Search among crystals of two elements for a target elastic constant C44

Runs with PBEsol in GPAW 26.7.0 are used to find a crystal with an elastic constant C44 of 36.13 GPa, within 1.00 GPa. There are 8 crystals of two elements to choose from, and they are calculated one at a time. The table shows the mean nearest-neighbour distance for each candidate. These values were obtained in earlier calculations.

\begin{tabular}{lr}
\hline
candidate & mean nearest-neighbour distance (Å) \\
\hline
NaPb (P4/mmm) & 3.37 \\
SrH2 (fluorite) & 2.51 \\
RuGe (P2\_13) & 2.45 \\
HgPt (P4/mmm) & 2.86 \\
LaCd (CsCl type) & 3.34 \\
InAg3 (Cu3Au type) & 2.92 \\
Mg3Sn (Cu3Au type) & 3.14 \\
MgAu (CsCl type) & 2.82 \\
\hline
\end{tabular}

Among crystals of two elements, a larger mean nearest-neighbour distance mostly goes with a lower elastic constant C44. The search uses this to pick candidates.

RuGe is calculated first. It gives 120.62 GPa. Too high a value calls for a larger mean nearest-neighbour distance. The next candidate is LaCd, at 3.34 Å. The result is 36.19 GPa. This is within the tolerance. This crystal is the one sought.